This section determines the thickness of a film with (110) faces for which the work function of ZrN (rock salt) is 2.773 eV within 0.020 eV. All runs use PBEsol in VASP. Runs are available at 4.8, 6.4, 8 and 9.6 Å and at no intermediate or further settings.

Starting at 6.4 Å, the calculated value is 2.995 eV. The first value exceeds the target. To find which way to go, 9.6 Å is tried next, which gives 2.773 eV. Since this is close enough to 2.773 eV, the search is complete.